Among 11 crystals that contain lanthanum, a crystal with a formation energy of -2.7303 eV/atom, within 0.1000 eV/atom, was sought by calculating the formation energy of one candidate after another with PBEsol in VASP.

The volume per atom of each candidate is known from earlier calculations and is listed in the following table.

```
candidate            volume per atom (Å³)
LaNbSn2O6 (Fm-3m)                   15.62
RbLaV2O6 (Fm-3m)                    11.27
CsLaTi2Se6 (P-6m2)                  23.96
LaScAl2O6 (R32)                     10.20
LaGaBi2Br3 (P4/mmm)                 32.79
Cs2LaAgCl6 (Fm-3m)                  31.64
La2NbCrGe6 (P-3m1)                  19.12
NaLaAg10 (P6/mmm)                   20.12
LaTi2BiO6 (P4/mmm)                  12.10
LaAl2 (Cmmm)                        22.65
LaCoSi (P4/nmm)                     19.11
```

For crystals that contain lanthanum, earlier calculations indicate that the formation energy is mostly higher where the volume per atom is larger. The search made use of this.

The search begins with LaAl2, which gives -0.3243 eV/atom. Since the value exceeds the target, the next candidate is LaScAl2O6, whose volume per atom is smaller at 10.20 Å³. Its result is -3.3302 eV/atom. Drawing a straight line through the last two points suggests a volume per atom of roughly 12.68 Å³, and LaTi2BiO6, at 12.10 Å³, is the closest candidate left. Its value is -2.7191 eV/atom. Its result meets the target of -2.7303 eV/atom within the tolerance, which identifies it as the crystal sought.